We seek a crystal with a surface energy of 2.9 J/m², within 0.1 J/m², among 11 films with (10-10) faces that contain ruthenium. Each candidate is calculated in turn with PET-OMat-S, using UPET. The table below lists the mean nearest-neighbour distance for each candidate. These values come from earlier calculations.

| candidate | crystal structure | film | mean nearest-neighbour distance (Å) |
|---|---|---|---|
| ZrRuAs(10-10) | P-62m | 17.0 Å | 2.599 |
| Co3IrRu2(10-10) | P-3m1 | 9.1 Å | 2.484 |
| TiNb3Al2Ru6(10-10) | P-3m1 | 7.5 Å | 2.570 |
| Ni2RuSi6(10-10) | P-3m1 | 6.7 Å | 2.324 |
| TiNbAl2Ru4(10-10) | R-3m | 6.2 Å | 2.533 |
| Ru(10-10) | hcp | 14.1 Å | 2.640 |
| IrRu(10-10) | P-3m1 | 7.0 Å | 2.626 |
| Al2Ru(10-10) | CdI2 type | 4.9 Å | 2.480 |
| RuRe(10-10) | R-3m | 6.3 Å | 2.608 |
| NiRuSi(10-10) | P-62m | 5.8 Å | 2.384 |
| RuMoP(10-10) | P-62m | 10.5 Å | 2.356 |

The choice among candidates rests on a trend seen earlier for films with (10-10) faces that contain ruthenium. There, a higher surface energy mostly accompanies a larger mean nearest-neighbour distance.

The search starts with NiRuSi(10-10), which gives 2.1 J/m². The target lies above this value. The next crystal should have a larger mean nearest-neighbour distance, and TiNbAl2Ru4(10-10), at 2.533 Å, is chosen. Its result is 2.7 J/m². The last two results define a straight line that meets the target at a mean nearest-neighbour distance near 2.583 Å. The candidate TiNb3Al2Ru6(10-10), with 2.570 Å, comes closest. The calculation gives 2.5 J/m². The result for TiNb3Al2Ru6(10-10) moved away from the target, against the rule of thumb. The mean nearest-neighbour distance is therefore not all that counts. The search goes on. Since the result is too low, a candidate with a larger mean nearest-neighbour distance is chosen. Ru(10-10) has a mean nearest-neighbour distance of 2.640 Å and gives 2.8 J/m². This is the crystal that was looked for. No further candidate needs to be examined.